At what strain along [1-100] under uniaxial stress does ZrHfS4 (P-3m1) get a minimum direct gap of 1.43 eV, within 0.01 eV? Calculations with PBE+D3(BJ) in VASP answer that. As for the grid, it covers -4.5, -3, -1.5 and 0 % and nothing in between, since no other settings could be run.

A first run at -4.5 % yields 1.20 eV. With the first run at the end of the range already too low, the search could only move one way. Running -3 % gave 1.33 eV. Drawing a straight line through the last two points puts the target near -1.8 %. At -1.5 %, the closest setting available, the result is 1.39 eV. From a linear estimate through the last two runs, the target should be near -0.5 %. The closest available setting, 0 %, gives 1.43 eV. With that, the target is met within tolerance and no further runs are needed.